For Si4Ge5C3 (Cm), I need the share of Ge replaced by Sn that brings the density to 4.860 g/cm³, within 0.040 g/cm³. The runs use PBE in SIESTA. My choice is limited to 0, 20, 60, 80 and 100 %.

At 20 % the result is 4.447 g/cm³. The result is too low. With only one point I do not know which way to move, so I run 80 %: 4.856 g/cm³. That is within the tolerance, so I stop here.